The question is which of 12 crystals that contain vanadium has a maximum atomic spin moment within 0.050 μB of 2.115 μB. Calculations with rVV10 in the unnamed code are made for one candidate after another. Earlier calculations give the volume per atom of every candidate. These values are collected in the table below.

| candidate | structure | volume per atom (Å³) |
|---|---|---|
| VGe2SbSe5 | P3m1 | 24.10 |
| ZrHfV2Se8 | C2/m | 23.46 |
| VMoSe3S | P3m1 | 20.42 |
| VMoO5 | P4/n | 13.32 |
| VWSeS3 | P3m1 | 18.96 |
| VGe2SbTe5 | P3m1 | 29.21 |
| VGe2SbS5 | P3m1 | 21.24 |
| VCl3 | R-3 | 22.39 |
| VCoP2S6 | C2 | 19.31 |
| VCl2 | C2/m | 21.06 |
| V2Pb2Te5 | P-3m1 | 30.40 |
| TaVSn2TeSeS6 | P3m1 | 23.15 |

For crystals that contain vanadium, earlier results link volume per atom and maximum atomic spin moment. Those with a larger volume per atom mostly have a larger maximum atomic spin moment. This relation guides the choice.

1. The first candidate, VCoP2S6, gives 1.952 μB.
2. Being below the target, this calls for a candidate with a larger volume per atom. VMoSe3S, at 20.42 Å³, gives 0.857 μB.
3. Contrary to expectation, VMoSe3S lies further from the target. This shows that the volume per atom alone does not decide the outcome. Since the result is too low, V2Pb2Te5 is chosen next for its larger volume per atom of 30.40 Å³. It yields 2.085 μB.

With this result, the target of 2.115 μB is met within the tolerance. The crystal sought has thus been found.